## Tuning the volume per atom of TiV3O8 (P2/m) by share of V replaced by Ta

For TiV3O8 (P2/m), the share of V replaced by Ta that gives a volume per atom of 9.8 Å³, within 0.1 Å³, is sought with PBEsol calculations in VASP 6.6.1. Only the settings 0, 33.3, 66.7 and 100 % are available for runs.

The search starts at 66.7 % and gets 11.0 Å³.

This is above the target. To find the direction, a second run follows at 100 %, giving 11.4 Å³.

Wrong direction. The next run, at 33.3 % on the other side, gives 10.5 Å³.

The last step went the right way but not far enough. At 0 %, further on, the result is 9.8 Å³.

That meets the target of 9.8 Å³ within tolerance. The search stops here, after four runs.